# NaFeO2 (C2/m): search over biaxial strain in the (100) plane for a target in-plane stress

I am searching for the biaxial strain in the (100) plane that brings the in-plane stress of NaFeO2 (C2/m) to −0.98 GPa, within 0.20 GPa. Each run is a SevenNet-0+D3(BJ) calculation in SevenNet 0.13.0. My runs have to be done at one of -1, -0.5, +0.5 and +1 %.

The first run, at −1 %, gives −2.17 GPa. Result is too low. From physics, more stretching needs more tensile stress. Next I ran +0.5 %, and it gave 1.02 GPa. The linear estimate from the last two runs is about −0.44 %. I used −0.5 %, the closest setting, and got −1.08 GPa. Good enough: the result is within tolerance, and I made three runs in total.